# Selection among crystals of space group Pm that contain nitrogen by effective electron mass

Among 8 crystals of space group Pm that contain nitrogen, one with an effective electron mass of 0.32 mₑ, within 0.04 mₑ, is sought. Calculations use AM05 in SIESTA, one candidate per run. For each candidate, band gap is already available from earlier calculations:

| candidate | band gap (eV) |
|---|---|
| Rb2S3N2O3 | 1.12 |
| Cs2PNO6 | 3.04 |
| Na2PNO6 | 2.91 |
| Hf2SiGe3N8 | 1.86 |
| SiGe2Sn3N8 | 0.91 |
| HfSiGe3SnN8 | 1.39 |
| Hf3SiGe2N8 | 1.98 |
| AlGa3In4N8 | 0.52 |

For crystals of space group Pm that contain nitrogen, earlier results show that those with a larger band gap mostly have a larger effective electron mass. The next candidate is chosen on this basis.

AlGa3In4N8 is calculated first. Its effective electron mass is 0.08 mₑ. Since the value falls short of the target, SiGe2Sn3N8 is chosen next for its larger band gap of 0.91 eV. Result: 0.20 mₑ. By a linear estimate from the last two results, the target lies at a band gap near 1.30 eV. HfSiGe3SnN8, at 1.39 eV, is the closest remaining candidate and gives 0.29 mₑ. This is the crystal sought, and the search ends.